Which of 13 crystals of space group Pm has a minimum direct gap of 3.02 eV, within 0.10 eV? We calculate the minimum direct gap with PBE in CP2K, one candidate at a time. The following table collects the mean nearest-neighbour distance of the candidates, as obtained in earlier calculations.

```
candidate,mean nearest-neighbour distance (Å)
AlGaSb2N4,1.98
ZrSi2SnO8,1.88
La2YAlO6,2.06
YAlIn2N4,2.06
TiSi2SnO8,1.86
TaNbAs2O8,1.91
ZnCd3Se2S2,2.52
Zn6WTeN8,1.99
Si5Ge6Sn,2.44
HfSi2SnO8,1.87
Ti3GeO8,1.84
Si11Ge5,2.39
Cd4Se3S,2.63
```

We can use a trend from earlier results for crystals of space group Pm: those with a larger mean nearest-neighbour distance mostly show a smaller minimum direct gap. Starting with AlGaSb2N4, we obtain 0.66 eV. This is too low, so we move to a crystal with a smaller mean nearest-neighbour distance: Ti3GeO8, with 1.84 Å. It gives 3.00 eV. The target is met by Ti3GeO8, at 3.00 eV.